Among 10 phosphorus-doped crystals, which one reaches a substitution energy of 1.2 eV, within 0.1 eV? Calculations with MACE-MPA-0+D3(BJ) in MACE go through them one at a time. Here is the change in volume per atom for each candidate, taken from earlier calculations.

| candidate | crystal structure | defect | change in volume (%) |
|---|---|---|---|
| Mo2TeSe2S | P3m1 | P-doped, cell of 36 atoms | -1.6 |
| GeTe2O6 | P2_1/c | P-doped, cell of 36 atoms | 1.9 |
| InTe | P6_3/mmc | P-doped, cell of 32 atoms | -1.0 |
| ZrHfSe3S3 | Pm | P-doped, cell of 32 atoms | -0.4 |
| Bi2Te2S | R-3m | P-doped, cell of 35 atoms | -0.7 |
| W2SeS3 | P3m1 | P-doped, cell of 24 atoms | -1.3 |
| GaInTe2 | P-6m2 | P-doped, cell of 32 atoms | -1.1 |
| W2TeSe3 | P3m1 | P-doped, cell of 24 atoms | -1.5 |
| Mo4Se7S | P3m1 | P-doped, cell of 36 atoms | -0.7 |
| Mo4Se5S3 | P3m1 | P-doped, cell of 36 atoms | -0.5 |

The choice is guided by a trend seen earlier for phosphorus-doped crystals: those with a larger change in volume per atom tend to have a higher substitution energy.

First up is P-doped InTe, which gives 1.0 eV. That is too low, so a crystal with a larger change in volume per atom is next: P-doped Bi2Te2S, whose change in volume per atom is -0.7 %. It gives 1.1 eV. This crystal meets the target, so the search is done.